The question is which of these 9 crystals that contain potassium has a band gap of 3.538 eV, within 0.200 eV. The band gap is calculated with r2SCAN+rVV10 in VASP, one candidate at a time. These runs start from structures that had already been relaxed with r2SCAN. Here is the mean atomic mass for all candidates, which was known beforehand.

```
candidate  structure  mean atomic mass (u)
KAlTeS          Pmm2                    56
K2Pb3Bi         R-3m                   151
KLaZr2O6      P4/mmm                    46
KLaNb2O6      P4/mmm                    46
KAsF6            R-3                    29
KLiTaNbO6         R3                    42
K2CO3           C2/c                    23
K2YAgBr6       Fm-3m                    75
K2TaAgS4        Fddd                    62
```

For crystals that contain potassium, earlier results link a higher mean atomic mass to a smaller band gap in most cases. This is used to pick the next candidate.

I started with KAsF6 and got a band gap of 6.405 eV. The result is above the target, so I moved to a crystal with a higher mean atomic mass, namely K2YAgBr6 at 75 u. It gives 3.680 eV. This is close enough to 3.538 eV, and the search ends here after two runs.